NiSi (P2_13): the biaxial strain in the (001) plane is sought at which the volume per atom equals 11.473 Å³ within 0.005 Å³. Runs use CHGNet 0.3.0 in the chgnet package. Runs are available only at -1.2, 0, +1.2 and +2.4 %.

Run 1 at 0 % yields 11.485 Å³. Stretching a crystal usually gives it more volume. With the value too high, the next run uses -1.2 % and gives 11.472 Å³. The target is 11.473 Å³, and this result is within tolerance. The search ends after two runs.